**Search over biaxial strain in the (001) plane for a target band gap of Sr2HfTiO6 (Amm2)**

At which biaxial strain in the (001) plane does the band gap of Sr2HfTiO6 (Amm2) come to 3.09 eV, to within 0.01 eV? Calculations with rSCAN in Quantum ESPRESSO are used to find out. The input structures were relaxed with r2SCAN prior to this work. Settings other than -0.75, 0, +0.75 and +1.5 % cannot be run.

A first calculation at 0 % yields 3.04 eV.

The value is too low, and the direction of change is not yet known, so a second run is made at -0.75 %, giving 3.09 eV.

This is within the tolerance, and the search ends.